The aim here is to find the biaxial strain in the (110) plane that gives BaYAs (I4/mmm) a volume per atom of 27.841 Å³, within 0.090 Å³. All runs use PBE, in Quantum ESPRESSO 7.5. Values can be obtained at -2, -1, 0, +1 and +2 %, but not in between.

A first run is made at +2 %. The result is 29.671 Å³. The result so far is too high. Since stretching a crystal usually gives it more volume, the next setting is +1 %. It gives 29.194 Å³. A straight line through the last two runs reaches the target at about −1.8 %. The nearest setting available is −2 %. It gives 27.896 Å³. With this, the target is reached. Three runs were needed in total.

The following table gives every run in this section, in the order in which it was carried out.

| strain (%) | volume per atom (Å³) |
|---|---|
| 2 | 29.671 |
| 1 | 29.194 |
| −2 | 27.896 |